Finding the pressure that gives Zn5SeS4 (R3m) a desired lattice parameter c

We ask at which pressure the lattice parameter c of Zn5SeS4 (R3m) reaches 47.095 Å, within 0.100 Å, and answer this with PET-OMat-S calculations in UPET. Runs are available at 0, 3, 6 and 12 GPa and at no other settings.

The first run, at 0 GPa, gives 47.772 Å.
The value so far is too high. Since pressure usually shortens the lattice parameters, the next run moved to 6 GPa, which gave 46.614 Å.
Following a straight line through the two most recent runs, we expect the target around 3.5 GPa. At 3 GPa, the nearest available setting, we obtain 47.139 Å.
This is close enough to 47.095 Å to satisfy the tolerance, and the search stops at this point.